Tuning the density of FeNi (Cm) by biaxial strain in the (001) plane

For FeNi (Cm), the biaxial strain in the (001) plane is varied until the density is within 0.010 g/cm³ of 8.175 g/cm³. The runs use MEAM in LAMMPS. Only the following settings can be computed: -2, -1, 0, +1 and +2 %.

The first run, at 0 %, gives 8.258 g/cm³.

The value so far is too high. Since stretching a crystal usually lowers its density, the next setting is +1 %, which gives 8.181 g/cm³. The result lies close enough to the target of 8.175 g/cm³, so no further run is needed.